Searching crystals of space group Amm2 for a target minimum optical phonon frequency

The task is to find, among 14 crystals of space group Amm2, a crystal with a minimum optical phonon frequency of 24.08 cm⁻¹, within 6.00 cm⁻¹. Each candidate is calculated in turn with PET-OMat-S in UPET. Earlier calculations give the bulk modulus of each candidate, listed below.

| candidate | bulk modulus (GPa) |
|---|---|
| ZrCo2SnH6 | 90 |
| MnWSi2 | 199 |
| Co3Ir3W2 | 299 |
| Mg7PbTe2Se6 | 39 |
| CuAuPd4Sn2 | 133 |
| Nb2WCN2 | 332 |
| ZrHf3CN | 175 |
| VWSi4 | 182 |
| Fe3Ni5Pt4 | 149 |
| SrZrGa2Pb2 | 40 |
| PtIrRuMo3 | 258 |
| HfNbSi4 | 140 |
| Y3Sc3FeSb2 | 62 |
| ZrTiVSi3 | 130 |

Earlier results give us a hint for crystals of space group Amm2. Those whose bulk modulus is higher mostly have a minimum optical phonon frequency that is higher, so we pick candidates with that in mind. For Co3Ir3W2, the first candidate, we obtain 96.16 cm⁻¹. We need to come down, so we try a lower bulk modulus: VWSi4 at 182 GPa, which gives 124.95 cm⁻¹. This time the rule of thumb fails: VWSi4 takes us further from the target, which shows that the bulk modulus alone does not decide the outcome. We continue. We need to come down, so we try a lower bulk modulus: Mg7PbTe2Se6 at 39 GPa, which gives 23.64 cm⁻¹. That matches the target of 24.08 cm⁻¹, so this is the crystal we were looking for, found after three runs.